Our goal is a crystal with a volume per atom of 18.472 Å³, within 0.300 Å³, among 14 crystals that contain niobium. With PBE in CP2K, we calculate one candidate at a time until we find one.

The following table shows the known mean atomic mass of all candidates.

```
candidate,structure,mean atomic mass (u)
Zr4HfNb2N7,C2/m,59.09
NbAs,WC type,83.91
TaNb3Bi4,Pmm2,161.95
NbCrCN,P4/mmm,42.73
LaYTaNbO8,P2,52.47
Rb3NbO8,I-42m,39.78
NbC,Cmcm,52.46
Nb2GeC,R-3m,67.61
Ta2NbRuO8,Cmmm,56.99
YScTaNbO8,P2,44.64
TaNbMo2C2,P3m1,81.63
Ta5NbSb2,P-4m2,155.15
NbSiC2,P-4m2,36.25
ZrNbPb2O6,Pmm2,69.45
```

Among crystals that contain niobium, earlier results show that the volume per atom is mostly larger when the mean atomic mass is higher, which gives us a sensible order in which to test the candidates.

1. We begin the search with Nb2GeC, obtaining a volume per atom of 14.897 Å³.
2. That falls short of the target, so we move to NbAs, which has a higher mean atomic mass of 83.91 u. The calculation gives 17.919 Å³.
3. Too low. A crystal with a higher mean atomic mass should bring us closer, so we try Ta5NbSb2 with 155.15 u, which gives 18.632 Å³.

That makes this crystal the one sought, and no further candidates need to be checked.